For Ni3PdSi2Ge2 (Pm), which strain along [100] under uniaxial stress gives a volume per atom of 13.68 Å³ within 0.01 Å³? Calculations with PBE in VASP 6.6.1 decide. Only the settings -3, -2, -1 and 0 % are available for calculation.

At 0 %, the first run gives 13.73 Å³.

The value is too high. Given that stretching a crystal usually gives it more volume, the appropriate next setting is −1 %. The run with −1 % gives 13.68 Å³.

This is within the tolerance, and the search ends.